We used the unnamed code with r2SCAN+D3(BJ) to work out which biaxial strain in the (0001) plane gave WTeSe (P-6m2) a strain normal to the plane of −0.3 %, allowing 0.1 % either way. Only the settings -1.5, -0.75, +0.75 and +1.5 % are admissible for the calculations.

We opened with a run at −1.5 %. It returned 0.7 %. At this point the value was too high. We knew that a crystal that is stretched in a plane usually gets thinner across it, so we moved to −0.75 %, which gave 0.3 %.

Joining the last two results with a straight line pointed to about +0.38 % for the target. The run at +0.75 %, the nearest available setting, gave −0.3 %. That landed within the tolerance, which ended the search.